Calculations with HSE06@PBE in GPAW, one candidate at a time, are used to find which of 11 crystals that contain zinc has a band gap of 4.48 eV, allowing 0.10 eV. The crystal structures used here had previously been brought to equilibrium with PBEsol. The mean atomic mass of all candidates is already available and is shown below.

| candidate | mean atomic mass (u) |
|---|---|
| ZnCdSe2 (P-4m2) | 83.9 |
| MgZnCd2Te4 (P222_1) | 103.1 |
| ZnHgPbTe3 (Imm2) | 142.7 |
| ZnBeHgTe3 (P3m1) | 109.6 |
| ZnPbTeSe (P3m1) | 119.8 |
| CaZn2CdO4 (Pm) | 43.4 |
| Zn5CdO6 (R3) | 44.6 |
| Zn5Te2S3 (C2) | 67.8 |
| CaZnW2O8 (P2) | 50.1 |
| MgZnCd2Se4 (P3m1) | 78.8 |
| ZnSiO3 (R-3c) | 28.3 |

Among crystals that contain zinc, the mean atomic mass and the band gap tend to move in opposite directions in earlier results, so a higher mean atomic mass points to a smaller band gap. This helps decide where to look. For CaZn2CdO4, the first crystal tried, the result is 2.40 eV. The value lies below the target. A lower mean atomic mass is needed, and ZnSiO3, with 28.3 u, gives 4.53 eV. With that, the target of 4.48 eV is met within the tolerance, and the search has found its crystal after two runs.